Al4GaSb5 (Imm2): the share of Al replaced by In required for a given lattice parameter b

For Al4GaSb5 (Imm2), the share of Al replaced by In was sought at which the lattice parameter b equals 22.337 Å, within 0.050 Å. The answer was obtained from PET-OMAD-S calculations in UPET. Calculations are restricted to the settings 0, 25, 50, 75 and 100 %, and no others can be run.

A first run was made at 75 % and gave 22.474 Å.

Too high a value was obtained, and one run does not show which way to go. A second run at 25 % gave 21.981 Å.

A straight line through the last two results gives about 61 % for the target. The nearest available setting is 50 %, which gave 22.216 Å.

Neither 50 % nor 75 % gives a result within the tolerance, although the target of 22.337 Å lies between their results and no available setting lies between them. The closest value, 22.216 Å, was obtained with 50 %. The target would be reached at about 62 % on a straight line between the two.